## A survey of crystals of three elements for a prescribed Fermi velocity

The aim here is to identify, among 15 crystals of three elements, a crystal whose Fermi velocity equals 3.6 ×10⁵ m/s within 0.3 ×10⁵ m/s. Candidates are calculated one after another with PBEsol in VASP. The table below lists the volume per atom of each candidate, taken from earlier calculations.

\begin{tabular}{lr}
\hline
candidate & volume per atom (Å³) \\
\hline
InPtSn (half-Heusler) & 21.9 \\
NiRuSi2 (P4mm) & 12.2 \\
TaRhRu2 (P4/mmm) & 14.3 \\
ScTaH2 (Pmmm) & 11.2 \\
AlCu2Pt (R-3m) & 13.3 \\
Ni2AgRh (P3m1) & 12.9 \\
Cd2NF (R-3m) & 14.4 \\
MnRh2Sn (Heusler) & 14.9 \\
Li2AgPb (F-43m) & 18.2 \\
FeCo2Pt (P4/mmm) & 11.9 \\
AlNiRu2 (Heusler) & 12.6 \\
BaSiSb2 (P3m1) & 34.0 \\
TiWSi2 (Imm2) & 14.4 \\
GaInAs2 (R-3m) & 20.6 \\
CdAuSb (half-Heusler) & 23.5 \\
\hline
\end{tabular}

Earlier results for crystals of three elements show that those with a larger volume per atom mostly have a higher Fermi velocity, and this guides the choice of candidates.

The first calculation, for TiWSi2, gives a Fermi velocity of 5.2 ×10⁵ m/s. Being too high, this value points to a crystal with a smaller volume per atom. ScTaH2, with 11.2 Å³, is calculated next and gives 3.5 ×10⁵ m/s. The result matches the target of 3.6 ×10⁵ m/s, so this crystal is the one sought.